### Search over biaxial strain in the (001) plane for the maximum zone-centre phonon frequency without LO shift of SiGe (P2_1/m)

Target: maximum zone-centre phonon frequency without LO shift of SiGe (P2_1/m) at 519.68 cm⁻¹ ± 2.00 cm⁻¹. Variable: biaxial strain in the (001) plane. Method Tersoff, program LAMMPS. Runs are available only at -2.4, -1.2, 0, +1.2 and +2.4 %.

Initial setting 0 %, result 515.84 cm⁻¹. Value too low. Probe at +2.4 % to find the direction: 497.39 cm⁻¹.

Wrong way. Try −1.2 %: 525.26 cm⁻¹. Neither −1.2 % nor 0 % gives a value within tolerance, although the target of 519.68 cm⁻¹ lies between the two results and no setting exists between them. 0 % is nearer, at 515.84 cm⁻¹. Interpolated setting for the target: about −0.5 %.